# Finding the biaxial strain in the (001) plane at which HfSi4GeN8 (Pm) reaches a set volume per atom

Problem: at which biaxial strain in the (001) plane does the volume per atom of HfSi4GeN8 (Pm) reach 11.880 Å³, within 0.040 Å³? Calculations with GFN1-xTB in tblite 0.8.0 answer this. Runs can be done only at -2.4, -1.2, 0, +1.2 and +2.4 %.

The first run, at 0 %, gives 12.049 Å³. Here the value is too high. It is known that stretching a crystal usually gives it more volume, so −1.2 % is chosen next. The run gives 11.854 Å³.

That result is close enough to the target of 11.880 Å³, and the search stops after two runs. By interpolation, the setting for exactly 11.880 Å³ is about −1.04 %.